### Screening films that contain selenium for a target electron affinity

Which of 12 films that contain selenium has an electron affinity of 3.8 eV, to within 0.1 eV? To answer this, the electron affinity is calculated for one candidate at a time, with LDA in Quantum ESPRESSO. The geometries were not relaxed with the method used here but beforehand with PBE.

Earlier calculations give the band gap for every candidate, as set out in the following table.

\begin{tabular}{lrrr}
\hline
candidate & crystal structure & film & band gap (eV) \\
\hline
Si4SeO7(010) & – & 9 Å, Se at the surface & 0.58 \\
Pb2SeS(11-20) & R-3m & 8.6 Å & 1.17 \\
Cd3TeSe2(110) & – & 13 Å, Te at the surface & 0.71 \\
Mg2SeS(11-20) & R3m & 8.3 Å & 2.73 \\
Hg2SeS(11-20) & P3m1 & 8.7 Å & 0.76 \\
Hg2TeSe(11-20) & P3m1 & 9.1 Å & 0.63 \\
PbSeO3(001) & P2\_1/m & 19.2 Å & 2.96 \\
CdSe(110) & – & 9 Å, Se at the surface & 1.17 \\
Pb2TeSe(11-20) & R-3m & 9.0 Å & 0.96 \\
Zn2SeS(11-20) & P3m1 & 7.9 Å & 2.16 \\
Li4SeS(11-20) & R-3m & 6.2 Å & 2.81 \\
Cd2TeSe(110) & – & 9 Å, Te at the surface & 1.04 \\
\hline
\end{tabular}

The choice is guided by earlier results for films that contain selenium, in which those with a larger band gap mostly have a smaller electron affinity.

The first candidate is CdSe(110), whose electron affinity comes out as 4.8 eV. As the result lies above the target, the next choice is Zn2SeS(11-20), with a larger band gap of 2.16 eV. It gives 4.1 eV. Assuming a straight line through the last two results gives an estimated band gap of 2.58 eV. Of the candidates still open, Mg2SeS(11-20), with 2.73 eV, is closest. It gives 3.7 eV. That matches the target, 3.8 eV, and the search ends here.